Which biaxial strain in the (110) plane gives GaAs (zinc blende) a strain normal to the plane of 1.2 %, to within 0.1 %? PBEsol runs in VASP 6.6.1 settle this. The accessible settings are limited to -2, -1, +1 and +2 %.

A first run at +1 % yields −0.5 %.

The result so far is too low. As a crystal that is stretched in a plane usually gets thinner across it, the search moves to −2 %, which yields 1.2 %. The result is close enough to 1.2 %, and the search is complete after two runs.